The task is to find, among 14 crystals of space group Pm-3m, one with a volume per atom of 25.5 Å³ within 0.7 Å³. Candidates are calculated one by one with AM05 in VASP 6.6.1.

The mean atomic mass of the candidates, known in advance, is listed below.

| candidate | mean atomic mass (u) |
|---|---|
| As | 75 |
| LaY3N4 | 58 |
| Si | 28 |
| Pb4Se3S | 137 |
| S | 32 |
| SnPb3Se4 | 132 |
| CaB6 | 15 |
| Zr3SnO8 | 43 |
| AlFe3C | 41 |
| Sb | 122 |
| AlIn3Se4 | 86 |
| Hf3TiN4 | 80 |
| Co3InN | 61 |
| Ge4Se3S | 70 |

For crystals of space group Pm-3m, earlier results link a higher mean atomic mass to a larger volume per atom in most cases. The choice of the next candidate follows this trend. The calculation for LaY3N4 comes first and yields 15.3 Å³. The value is too low. With a higher mean atomic mass of 122 u, Sb is next and gives 28.7 Å³. The value is too high. With a lower mean atomic mass of 86 u, AlIn3Se4 is next and gives 23.6 Å³. The search ends without a match. From the results so far and the rule that guided the search, the wanted crystal should have a mean atomic mass between 86 u and 122 u, yet no untried candidate falls in that range. The closest result was 23.6 Å³, for AlIn3Se4.